Using CP2K and LDA, we look for the biaxial strain in the (001) plane at which the calculated density of states near the Fermi level of V3Ge (Pm-3n) equals 0.9 states/eV per atom, allowing a deviation of 0.1 states/eV per atom. You are limited to the settings -4.5, -3, -1.5 and 0 %, and no runs can be made at values in between.

We begin with a run at 0 %, which gives 1.5 states/eV per atom. Since the first run already sat at an end of the range and came out too high, the search can only move the other way. -1.5 % gives 1.3 states/eV per atom.

Fitting a straight line through the last two runs, we expect the target at about -4.5 %, so the next run is at -4.5 %, the nearest possible setting. It gives 0.9 states/eV per atom. That is close enough to the target of 0.9 states/eV per atom, and the search stops after three runs.